# Search of crystals that contain strontium for a set value of volume per atom

Among 15 crystals that contain strontium, one with a volume per atom of 21.87 Å³ is wanted, to within 0.90 Å³. The volume per atom is obtained for each candidate in turn with LDA, using VASP. For every candidate, the mean atomic mass is known in advance:

```
candidate         structure  mean atomic mass (u)
SrIrSe3    cubic perovskite                   103
SrFeO3     cubic perovskite                    38
SrO               NiAs type                    52
SrMg              CsCl type                    56
SrCuS2               P4/nmm                    54
SrO               rock salt                    52
SrTl3            Cu3Au type                   175
SrAl4                I4/mmm                    39
Sr2Ti             CdI2 type                    74
SrMg              rock salt                    56
SrCuSi             P6_3/mmc                    60
Sr2MgAl3           P6_3/mmc                    47
Rb3Sr                 Fm-3m                    86
KSrBr3     cubic perovskite                    73
Sr3Mg                 Fm-3m                    72
```

The choice is guided by earlier results for crystals that contain strontium: within that group, those with a higher mean atomic mass mostly show a larger volume per atom.

For SrMg (CsCl type), the first candidate, the volume per atom comes out at 33.14 Å³. The value is too high. A crystal with a lower mean atomic mass is taken next, SrFeO3 (38 u), and gives 10.42 Å³. A linear estimate from the last two results places the target at a mean atomic mass of about 47 u. The nearest remaining candidate is Sr2MgAl3, at 47 u, which yields 23.61 Å³. This is too high, so the next candidate has a lower mean atomic mass: SrAl4, with 39 u. It gives 21.16 Å³. The crystal sought has therefore been found, after four runs.